**Finding a crystal with a given transverse speed of sound among crystals that contain oxygen**

Goal: among 11 crystals that contain oxygen, a crystal with a transverse speed of sound of 1.36 km/s (within 0.10 km/s). Each candidate was run singly with LDA in the unnamed plane-wave code.

Known beforehand, the mean atomic mass of each candidate is listed below.

\begin{tabular}{lrr}
\hline
candidate & structure & mean atomic mass (u) \\
\hline
NaCoO2 & R-3m & 28.48 \\
ReMoO6 & P4/mnc & 47.27 \\
Cs2TaNbO6 & P4/mmm & 63.57 \\
MgSiO3 & R-3 & 20.08 \\
Zn5CdO6 & P3m1 & 44.61 \\
ScAlGa2O6 & Cm & 30.74 \\
CdO & wurtzite & 64.20 \\
SrSn2PbO6 & P4/mmm & 62.82 \\
Na2TaNbO6 & P4/mmm & 41.58 \\
Ba2I2O & Ibam & 108.89 \\
OsO3 & ReO3 type & 59.56 \\
\hline
\end{tabular}

Guide for the choice: in earlier results for crystals that contain oxygen, those with a higher mean atomic mass mostly had a lower transverse speed of sound. First candidate: ScAlGa2O6. Its transverse speed of sound came out as 3.91 km/s. Too high, so a crystal with a higher mean atomic mass was taken next: CdO (mean atomic mass 64.20 u). It gave 1.48 km/s. Result too high. Moved to a higher mean atomic mass with Ba2I2O (108.89 u): 1.40 km/s. That matched the target of 1.36 km/s within the tolerance, and the search among crystals stopped here.